Finding the pressure that gives Sr3Hf2SnO9 (P4/mmm) a desired band gap

This section seeks the pressure at which Sr3Hf2SnO9 (P4/mmm) attains a band gap of 3.08 eV, to within 0.03 eV, using PBE as implemented in VASP 6.6.1. Calculations are available only at 0, 2.5, 5 and 7.5 GPa, so the answer can be given only in terms of these settings.

The search begins at 0 GPa, where the calculation yields 2.75 eV.

With the first run at one end of the range producing a value that was too low, only settings lying on one side were left to examine. Of these, 5 GPa came next, and the result was 3.10 eV. This lies within the tolerance of the target, and the search therefore ends here.